## Screening crystals that contain lead for a wanted Young's modulus

Goal: a Young's modulus of 74.3 GPa ± 5.0 GPa among 14 crystals that contain lead. Candidates are calculated one by one (PET-MAD-S 1.6, UPET 0.3.1). Known mean nearest-neighbour distances of the candidates, from earlier calculations:

| candidate | structure | mean nearest-neighbour distance (Å) |
|---|---|---|
| SiGePb2O8 | C2/m | 1.88 |
| Si5Ge4PbC2 | Cm | 2.13 |
| Sc3PbC | Pm-3m | 2.46 |
| Si14GePb | P-42m | 2.39 |
| SnPb3Te2Se2 | I4/mmm | 3.16 |
| Pt5PbSb | P4/mmm | 2.80 |
| Pb2SeS | Imma | 3.02 |
| PbS | rock salt | 2.99 |
| Ge4SnPb3 | Amm2 | 2.71 |
| Cd3HgPb2Te4Se2 | Cm | 2.78 |
| Sn3PbSe4 | Pm-3m | 3.04 |
| Pb4Te2SeS | P2/m | 3.11 |
| SiSn3Pb | R3m | 2.73 |
| Ca3PbF8 | Cmmm | 2.38 |

Among crystals that contain lead, a larger mean nearest-neighbour distance has mostly gone with a lower Young's modulus in earlier results, and the choice follows this.

The first run, for Sn3PbSe4, gives 63.2 GPa. The result is too low. PbS, with the smaller mean nearest-neighbour distance of 2.99 Å, follows and gives 71.1 GPa. So this crystal is the one sought.